The question is at which biaxial strain in the (001) plane the density of Cs2LiInCl6 (P4/mmm) reaches 3.529 g/cm³, within 0.006 g/cm³. This is answered by calculations with PBEsol in VASP 6.6.1. Only a fixed set of settings can be used for the runs, namely -1.6, -0.8, 0, +0.8 and +1.6 %.

The initial run was done at -1.6 % and yields 3.619 g/cm³.

The value so far is too high. Since stretching a crystal usually lowers its density, the next run uses -0.8 %, which gives 3.590 g/cm³.

A straight line through the last two runs reaches the target at about +0.88 %. The nearest available setting is +0.8 %, which gives 3.527 g/cm³.

The run at +0.8 % gives 3.527 g/cm³, which is within the tolerance. The search is therefore complete after three runs.